ZrHfNbVO8 (I-4): density controlled by pressure

At which pressure does ZrHfNbVO8 (I-4) attain a density of 7.093 g/cm³, to within 0.010 g/cm³? This was determined from PBEsol calculations performed with the unnamed plane-wave code. Calculations are available only at the following settings: 0, 1.5, 3, 4.5 and 6 GPa.

An initial calculation at 0 GPa yields 7.042 g/cm³. It is known that pressure raises the density. As the value so far was too low, the search moved to 3 GPa, where the result was 7.151 g/cm³. A linear estimate from the last two results places the target near 1.4 GPa. At the closest available setting, 1.5 GPa, we obtain 7.096 g/cm³. The tolerance is thus satisfied, and the search terminates after three runs.

For reference, all calculations are collected below in the sequence in which they were carried out.

| pressure (GPa) | density (g/cm³) |
|---|---|
| 0 | 7.042 |
| 3 | 7.151 |
| 1.5 | 7.096 |